The question is which of 10 crystals that contain arsenic has a density of 9.66 g/cm³, to within 0.30 g/cm³. Candidates are calculated one after the other with PET-OMat-S in UPET.

The mean atomic mass is already known for every candidate. The table below lists it.

```
candidate	structure	mean atomic mass (u)
Ni2BiAs	P-6m2	100.3
Al4AsP3	P-43m	34.5
In2WMoAs2	C2/m	109.9
Y2AsN	P3m1	66.7
GaBAs2	P-4m2	57.6
Al6AsN5	P31m	25.6
In2B2AsPN2	Pm	48.1
GaB2Sb2As	Imm2	68.3
CrMoAs4	P2/m	74.6
Li2Mg2BiAs	Pmm2	57.7
```

Earlier work on crystals that contain arsenic links the mean atomic mass to the density. Where the mean atomic mass is higher, the density is mostly higher as well. This guides the selection. The first candidate is Y2AsN. Its density comes out as 4.46 g/cm³. Too low a value calls for a higher mean atomic mass. The candidate In2WMoAs2, with 109.9 u, is calculated next and gives 9.99 g/cm³. A linear estimate from the last two results places the target near a mean atomic mass of 107.3 u. The closest remaining candidate is Ni2BiAs, at 100.3 u. Its result is 9.76 g/cm³. This crystal meets the target of 9.66 g/cm³ within the tolerance. Three runs were needed in total.